## Screening crystals that contain gallium for a target elastic constant C13

Search among 11 crystals that contain gallium for an elastic constant C13 of 85.07 GPa, within 3.00 GPa. Method: SevenNet-l3i5 in SevenNet, one candidate per run. Mean nearest-neighbour distance from earlier calculations, by candidate:

```
candidate             mean nearest-neighbour distance (Å)
AlGaIn2Sb4 (P-4m2)                                   2.75
Y2Sc3GaN6 (P3m1)                                     2.29
AlGa4InAs6 (P3m1)                                    2.51
Ga2Cu9Au (P3m1)                                      2.57
ScGaCuO4 (R3m)                                       1.99
BaSr5GaBiO2 (P4/mmm)                                 2.82
YScGaN3 (P3m1)                                       2.26
Ga2InAs2P (P3m1)                                     2.47
GaInSb2 (R-3m)                                       2.94
GaInCd2O5 (P6_3/mmc)                                 2.10
Ba2GaSbO6 (P4/mmm)                                   2.17
```

Earlier results for crystals that contain gallium show that those with a larger mean nearest-neighbour distance mostly have a lower elastic constant C13. This guides the choice of candidates.

First candidate: AlGaIn2Sb4. Its elastic constant C13 is 27.60 GPa.

That is too low. Next comes a crystal with a smaller mean nearest-neighbour distance: YScGaN3, at 2.26 Å. It gives 108.90 GPa.

Linear estimate: target at mean nearest-neighbour distance ≈ 2.40 Å. The closest remaining candidate, Ga2InAs2P at 2.47 Å, gives 33.24 GPa.

The last two results, joined by a straight line, place the target near a mean nearest-neighbour distance of 2.33 Å. Y2Sc3GaN6, with 2.29 Å, is closest of those left. Result: 100.90 GPa.

The search ended without a match. The results so far and the search rule place the wanted mean nearest-neighbour distance between 2.29 Å and 2.47 Å. No untried candidate falls in that range. The closest result was for Y2Sc3GaN6, at 100.90 GPa.